To find which of 13 silicon vacancies in crystals that contain silicon reaches a defect formation energy of 3.713 eV, to within 0.300 eV, the candidates go through PBEsol calculations in VASP one at a time. The table shows the outward shift of the neighbours for every candidate, taken from earlier calculations.

| candidate | crystal structure | defect | mean outward shift of neighbours (Å) |
|---|---|---|---|
| Co3NiSi4 | R3 | Si vacancy (next to 6 Co, 1 Ni and 6 Si), cell of 31 atoms | -0.015 |
| ZrBeSi | Cmcm | Si vacancy, +0.75% biaxial strain in the (10-10) plane, cell of 23 atoms | -0.132 |
| Si3Ge2C | P3m1 | Si vacancy (next to 1 C), cell of 23 atoms | 0.205 |
| TiPt3Si4 | Pm | Si vacancy (site 3 of 4), cell of 31 atoms | -0.068 |
| Si2GeN4 | Imma | Si vacancy (6-fold site), cell of 27 atoms | 0.184 |
| HfSiS | P4/nmm | Si vacancy, −1% biaxial strain in the (001) plane, cell of 23 atoms | -0.019 |
| Si3C | P3m1 | Si vacancy (site 1 of 9), cell of 35 atoms | -0.536 |
| TiPt7Si8 | Pm | Si vacancy (site 2 of 8), cell of 31 atoms | -0.004 |
| Co3NiSi8 | Cmmm | Si vacancy (next to 2 Co and 2 Ni), cell of 23 atoms | 0.008 |
| MgZnSiO4 | Imma | Si vacancy, cell of 27 atoms | 0.340 |
| Si7SnC8 | Cm | Si vacancy (site 3 of 7), cell of 31 atoms | 0.430 |
| HfPtSi | half-Heusler | Si vacancy, cell of 23 atoms | 0.076 |
| SiPbC2 | P3m1 | Si vacancy (site 2 of 3), cell of 35 atoms | 0.417 |

Within silicon vacancies in crystals that contain silicon, earlier results link a larger outward shift of the neighbours to a higher defect formation energy in most cases. That link steers the choice. The search starts with the Si vacancy in HfSiS, whose defect formation energy turns out to be 2.226 eV. The value is below the target, so the next choice is the Si vacancy in HfPtSi, with a larger outward shift of the neighbours of 0.076 Å, and it gives 3.873 eV. The value lies within the tolerance, which makes this crystal the answer to the search.